Target: a uniaxial stress of -1.926 GPa for InP (zinc blende), within 0.200 GPa. The setting varied is strain along [111] under uniaxial stress, and each run is carried out with PBE+D3(BJ) in CP2K 2026.2. Calculations can be carried out only at -2, -1, +1 and +2 %, so any answer is restricted to these settings.

A first calculation at +1 % returns 1.034 GPa. Because more stretching needs more tensile stress and the current value is too high, the workflow selects -2 % as the next setting. It returns -2.058 GPa. This lies within the tolerance, so the search ends.